A wanted density for WS3 (P4/ncc), reached by changing the share of W replaced by Mo

This search looks for the share of W replaced by Mo that gives WS3 (P4/ncc) a density of 3.3 g/cm³, within 0.1 g/cm³. All runs use rev-vdW-DF2 in CP2K. The choice is limited to 0, 25, 50, 75 and 100 %. Runs at other settings are not possible.

Run 1, at 25 %: 4.4 g/cm³. This is too high. One run does not show which way to go, so a second run is made at 0 %. It gives 4.8 g/cm³. Drawing a straight line through the two latest runs points to about 94 %. So the next run is at 100 %, which gives 3.3 g/cm³. This lies within the tolerance. The search ends.